For SrHfO3 (R3m), the question is which pressure gives a minimum direct gap of 3.75 eV within 0.01 eV. Each run is an LDA calculation in Elk. Structures used here come from an earlier relaxation with PBEsol. The answer is limited to the computed settings, which are 0, 5, 10 and 20 GPa.

Starting at 10 GPa, the run gives 3.80 eV. Too high so far. A second run at 5 GPa fixes the direction and gives 3.88 eV.

Since the last step led away from the target, the search turns to 20 GPa. The result is 3.75 eV. With this run the target of 3.75 eV is reached within the tolerance, after three runs in all.